The question is simple: for which strain along [11-20] under uniaxial stress does the uniaxial stress of LaCeBr6 (P-6) come to -0.431 GPa, within a margin of 0.040 GPa? Calculations with PBE in GPAW 26.7.0 supply the answer. The calculations can only be run at a fixed set of settings, however: -2, -1, +1 and +2 %.

The opening run is made at +1 % and returns 0.186 GPa.

Because more stretching needs more tensile stress, a value that is too high points towards -2 %. Running that setting yields -0.449 GPa. Close enough to the target of -0.431 GPa, that result ends the search.